Using PET-OMat-S in UPET 0.3.1, runs at several settings of the biaxial strain in the (0001) plane are made until the volume per atom of CoCu (P3m1) lies within 0.020 Å³ of 11.247 Å³. Calculations are available only at -1, -0.5, 0, +0.5 and +1 %.

The first run, at 0 %, gives 11.333 Å³. It is known that stretching a crystal usually gives it more volume. With the value so far too high, the search moves to -1 %, which yields 11.175 Å³. The last two runs, joined by a straight line, point to about -0.54 %. At -0.5 %, the nearest available setting, the result is 11.254 Å³. This run is within the tolerance, and the search concludes after three runs.